**Screening crystals of three elements by minimum optical phonon frequency**

Here is the search for a minimum optical phonon frequency of 35.5 cm⁻¹, within 3.0 cm⁻¹, among 13 crystals of three elements. The minimum optical phonon frequency was calculated for one candidate at a time, with revPBE+D3 in SIESTA 5.4.2.

From earlier calculations, the volume per atom of each candidate is as follows:

```
candidate	structure	volume per atom (Å³)
Ga2TeSe	R3m	28.653
AlGaO3	R3c	9.295
SrSnO3	Imma	13.963
Zn2CdTe3	C222_1	30.983
Sr2CaO3	P-3m1	16.173
InCuSe2	I-42d	24.771
MgAgP	Pnma	17.604
Zn2SeS	P-4m2	20.842
GaIn2Sb3	I-4m2	33.856
Cd2AsI	P3m1	33.639
MgZnO2	Pmn2_1	12.411
RbLuSe2	R-3m	30.094
MgSiAs2	I-42d	23.526
```

I chose candidates with one trend in mind: in earlier results for crystals of three elements, those with a larger volume per atom tend to have a lower minimum optical phonon frequency.

RbLuSe2 was calculated first and gave a minimum optical phonon frequency of 64.7 cm⁻¹. Being above the target, this pointed towards a larger volume per atom, so I took GaIn2Sb3 next, with a volume per atom of 33.856 Å³, and got 37.3 cm⁻¹. So this is the crystal in question, and the search ended after two runs.